## Which strain along [001] under uniaxial stress gives the wanted band gap for CsCdF3 (cubic perovskite)

The question was which strain along [001] under uniaxial stress brings the band gap of CsCdF3 (cubic perovskite) to 3.059 eV, give or take 0.006 eV. I answered it with PBEsol runs in FLEUR MaX-R8.1. I didn't relax the structures with the method used here. They had been relaxed with r2SCAN beforehand. Keep in mind that the settings are limited to 0, +1.2, +2.4 and +3.6 %.

I began with a run at 0 %. It came out at 3.188 eV.

The first run used a setting at one end of the range, and its value was too high. So only settings on one side are left. Next I tried +1.2 %. It gives 3.143 eV.

Drawing a straight line through the last two points gives about +3.4 %. The closest I could run was +3.6 %, which gave 3.060 eV.

This lies within the tolerance of the target. The search took three runs.